Finding the share of V replaced by Nb that sets the volume per atom of V3Ni (Pm-3n)

This search finds the share of V replaced by Nb for which the volume per atom of V3Ni (Pm-3n) equals 12.30 Å³ within 0.20 Å³. Calculations: PBEsol, the unnamed code. The available settings are 0, 16.7, 66.7, 83.3 and 100 %. No other settings can be run.

At 100 %, the first run gives 15.92 Å³.
After a first run at the end of the range that came out too high, only one direction is left. 83.3 % gives 15.34 Å³.
That is closer, but not there yet. Going further, to 66.7 %, gives 14.74 Å³.
The change was in the right direction but too small. A run further on, at 16.7 %, gives 12.89 Å³.
The linear estimate is about 1 %. We use 0 %, the nearest setting, and obtain 12.24 Å³.
The result meets the tolerance. We stop here.